Finding a crystal with a chosen maximum zone-centre phonon frequency without LO shift among crystals with the Heusler structure that contain lead

The maximum zone-centre phonon frequency without LO shift should be 281.19 cm⁻¹, within 7.00 cm⁻¹. Candidates: 12 crystals with the Heusler structure that contain lead, calculated in turn with PBEsol in VASP 6.6.1. Known bulk moduli of the candidates, from earlier calculations:

```
candidate  bulk modulus (GPa)
TaNi2Pb                 183.4
YPd2Pb                  111.1
Li2MgPb                  32.6
LuPd2Pb                 115.6
Ac2ZnPb                  46.7
ZnNi2Pb                 130.3
CdCu2Pb                  81.3
Li2InPb                  36.7
LiRuPb2                  90.1
Li2CdPb                  37.5
NaLi2Pb                  23.8
YCu2Pb                   84.5
```

Earlier results for crystals with the Heusler structure that contain lead show that those with a higher bulk modulus mostly have a lower maximum zone-centre phonon frequency without LO shift. This guides the choice of the next candidate.

First candidate: Li2MgPb, maximum zone-centre phonon frequency without LO shift 320.30 cm⁻¹. To bring the value down, Ac2ZnPb is chosen for its higher bulk modulus (46.7 GPa). Result: 90.83 cm⁻¹. Linear estimate: target near bulk modulus 35.0 GPa. Li2InPb, at 36.7 GPa, is closest among those left and gives 277.82 cm⁻¹. The result is close enough to 281.19 cm⁻¹, and the search ends with this crystal.